## Crystals that contain aluminium with a desired band gap

Using GPAW 26.7.0 with LDA, we screen 12 crystals that contain aluminium one by one for a band gap of 1.29 eV within 0.05 eV. All crystal structures had been relaxed with r2SCAN prior to these calculations. Already known for all candidates is the mean atomic mass, shown below.

| candidate | structure | mean atomic mass (u) |
|---|---|---|
| AlCuAg2 | Cm | 76.57 |
| Al2CuAgTe4 | I-4 | 91.97 |
| Y2Sc4AlIn3N10 | C2 | 43.46 |
| Sc3AlB2N6 | Cm | 22.29 |
| YSc2AlInN5 | Imm2 | 39.07 |
| AlIn3Sb2P2 | C2 | 84.61 |
| AlGa10InSb8As4 | P1 | 88.03 |
| AlCuSeS | P-4 | 50.39 |
| YAlP2 | P3m1 | 44.46 |
| Al2GaCd3As3Se3 | Cm | 76.88 |
| Al2Pd | antifluorite | 53.46 |
| AlFeBi2O6 | R3 | 59.68 |

Earlier results show that crystals that contain aluminium with a higher mean atomic mass mostly have a smaller band gap. The selection follows this trend.

1. Sc3AlB2N6 is tried first, with a band gap of 2.10 eV.
2. This is too high, so a crystal with a higher mean atomic mass follows: AlCuSeS (50.39 u), giving 1.32 eV.

This is the crystal sought, found after two runs.